Which of 11 crystals that contain phosphorus has an effective electron mass of 1.532 mₑ, within 0.060 mₑ? The effective electron mass is calculated with r2SCAN in VASP, one candidate at a time. For each candidate, the band gap is known from earlier calculations:

| candidate | structure | band gap (eV) |
|---|---|---|
| ZnPCN | Fdd2 | 2.0 |
| KInP2S7 | C2 | 2.5 |
| Al3InSbP3 | Pmm2 | 1.2 |
| AlGa4InAs5P | Cm | 1.0 |
| AlIn2As2P | I-4m2 | 1.1 |
| RuP2 | Pnnm | 0.6 |
| ZnInPTe | R3m | 0.9 |
| Al2Ga4As3P3 | P3m1 | 1.2 |
| SrCa2P2O8 | R-3m | 6.1 |
| In3AsP2 | Pmn2_1 | 0.6 |
| Al3In2As4P | Cm | 1.5 |

The search draws on a trend seen earlier for crystals that contain phosphorus: a larger band gap mostly comes with a larger effective electron mass. The search begins with AlGa4InAs5P, which gives 0.068 mₑ. That is too low, so a crystal with a larger band gap comes next: SrCa2P2O8, with a band gap of 6.1 eV. It gives 1.493 mₑ. With this result the crystal in question is found, after two runs.